The question addressed by these MACE-MPA-0+D3(BJ) calculations in MACE 0.3.16 is at which biaxial strain in the (001) plane the in-plane stress of ZrTiGe2O8 (P2) equals 2.1 GPa, within a tolerance of 0.4 GPa. Only the settings -1.5, -0.75, +0.75 and +1.5 % were available for the runs.

The search begins at +1.5 %, with a result of 3.8 GPa. At this point the result is too high. It is known that more stretching needs more tensile stress. This points the search toward -0.75 %, where the value is -1.9 GPa. From the last two runs, a linear estimate puts the target at about +0.83 %. The closest setting available is +0.75 %, and there the result is 1.9 GPa. The result lies within the tolerance, and the search is complete after three runs.